For AlGa2InO6 (Cm), we search for the biaxial strain in the (001) plane that yields a band gap of 3.074 eV within 0.010 eV, running r2SCAN calculations in VASP. The crystal structures rest on a relaxation with PBEsol, carried out before the present calculations. Only the settings -1.6, -0.8, 0, +0.8 and +1.6 % enter the calculations, so the answer must come from among them.

Starting at 0 %, we find 3.026 eV.

This is too low, and a single run does not show which way to go, so a second run follows at -0.8 %. It gives 3.072 eV.

This is within the tolerance of the target value, so the search ends.